It is to be determined at which thickness of a film with (001) faces the band gap of SrS (rock salt) reaches 2.61 eV, within 0.01 eV. This is answered by calculations with PBEsol in PySCF. Relaxed structures from LDA served as input for the calculations reported here. The available settings are limited to 8.9, 11.8, 14.8 and 17.7 Å, and no runs are possible at other values.

At 8.9 Å, a value of 2.71 eV is obtained in the first run. With the first run made at a limit of the range and its value too high, settings on only one side are left for consideration. 11.8 Å is selected next. The result is 2.65 eV. The last step went in the right direction but not far enough, so the next run is made further on, at 14.8 Å. It gives 2.61 eV. This result is accepted as within the tolerance, and the search is concluded.